Matching a target elastic constant C12 within a set of crystals of space group R-3m that contain nitrogen

We have 9 crystals of space group R-3m that contain nitrogen. We want one whose elastic constant C12 is 185.6 GPa, give or take 4.0 GPa. The elastic constant C12 comes from SevenNet-l3i5 calculations in SevenNet, one crystal after another.

Each candidate's volume per atom has been calculated before. The values are listed below.

```
candidate  volume per atom (Å³)
Hf2Ti2CN3                  10.9
Y2ScInN4                   13.5
HfGeN2                     13.1
ZrMoN2                     11.4
SiGe5N8                    10.0
NbCrN2                      9.7
ZnSiN2                      8.9
Zr4HfN5                    12.2
TiSnN2                     12.6
```

Earlier results for crystals of space group R-3m that contain nitrogen give a useful rule. A larger volume per atom mostly comes with a lower elastic constant C12. So the volume per atom guides the choice. For TiSnN2, the first candidate, the elastic constant C12 is 114.6 GPa. Since the result is too low, we choose a crystal with a smaller volume per atom. This is SiGe5N8, at 10.0 Å³. Its result is 136.1 GPa. The result is below the target. Next: a crystal with a smaller volume per atom, namely ZnSiN2 (8.9 Å³). Result: 212.6 GPa. A straight line through the last two results puts the target at a volume per atom of about 9.3 Å³. Of the remaining candidates, NbCrN2 comes nearest (9.7 Å³). It gives 187.9 GPa. So the search ends with this crystal, close enough to 185.6 GPa.